For GaBAs2 (R3m), the minimum direct gap is to be brought to 0.654 eV, within 0.010 eV, by varying the biaxial strain in the (0001) plane. Calculations with r2SCAN in GPAW supply the values. Calculations are available only at -2.25, -1.5, -0.75 and 0 %.

Starting at 0 %, the calculation returns 0.592 eV. A value too low at the extreme setting leaves settings on one side only. Of these, -1.5 % comes next. Its result is 0.724 eV. A linear estimate from the last two results puts the target near -0.70 %. The closest setting available, -0.75 %, gives 0.657 eV. The target was 0.654 eV. This result is within the tolerance, so no further run is needed.